Target: a maximum zone-centre phonon frequency without LO shift of 440.5 cm⁻¹ for AlP (wurtzite), within 0.4 cm⁻¹. Setting varied: pressure. Method: PBE+D3 in Quantum ESPRESSO. Keep in mind that the calculations are available at 0, 0.5, 1 and 1.5 GPa and at no other settings.

We start at 0 GPa. This gives 434.6 cm⁻¹.

We began at the edge of the range of settings, and the value fell short. The search can only continue on the remaining side, and the next candidate is 1 GPa, giving 440.6 cm⁻¹. This is acceptably close to the target of 440.5 cm⁻¹, so the search is complete.